**Which of the crystals of space group R32 has the wanted formation energy?**

Task: which of 8 crystals of space group R32 has a formation energy of −2.38 eV/atom, within 0.10 eV/atom? We calculate the formation energy with PBE in VASP, one candidate at a time.

The table below lists the known mean atomic mass of each candidate.

| candidate | mean atomic mass (u) |
|---|---|
| TiCrO3 | 29.6 |
| SrSc2PbO6 | 48.1 |
| LuYSc2O6 | 45.0 |
| Pt6TeSe5 | 141.1 |
| Mn2W3C | 112.2 |
| SrSc2HfO6 | 45.2 |
| RbZn2BO3F2 | 34.8 |
| NaLiNb2Se6 | 69.0 |

This rule holds for crystals of space group R32 in earlier results: if the mean atomic mass is higher, the formation energy is mostly higher too. It guides the search.

Candidate 1 is RbZn2BO3F2. We get a formation energy of −2.18 eV/atom.

The result is too high. Next comes a crystal with a lower mean atomic mass. We take TiCrO3 (29.6 u) and get −2.41 eV/atom.

So this crystal is the one we wanted. We stop.